The goal is an isotopically pure lattice thermal conductivity at 300 K of 5.0 W/(m K), within 0.7 W/(m K). The candidates are 10 crystals of space group P-3m1. We calculate them one after the other with PBEsol, using VASP. We already know the Debye temperature of every candidate from earlier calculations:

```
candidate  elastic Debye temperature (K)
AlGa2N3                           814.74
CdPb2Te2S                         179.19
SrZn2P2                           375.58
CaMg2P2                           510.26
Sc2GaN3                           709.88
KIrS2                             317.92
Sc2InN3                           671.78
Sc2AlN3                           916.33
AlIn2N3                           588.49
BaCa2Sb2                          204.60
```

Earlier results for crystals of space group P-3m1 show a pattern. Those with a higher Debye temperature mostly have a higher isotopically pure lattice thermal conductivity at 300 K. This guides our choice.

The search begins with KIrS2, which gives 20.0 W/(m K).

This is too high. So we pick a crystal with a lower Debye temperature: CdPb2Te2S, with 179.19 K. It gives 1.0 W/(m K).

We draw a straight line through the last two results. It points to a Debye temperature of about 208.40 K. The closest remaining crystal is BaCa2Sb2 (204.60 K). Its result is 2.7 W/(m K).

We made three runs toward the target of 5.0 W/(m K). None of them found the wanted crystal. By the search rule and these results, its Debye temperature should be between 204.60 K and 317.92 K. There is no untried candidate in this range. The closest was BaCa2Sb2, with 2.7 W/(m K).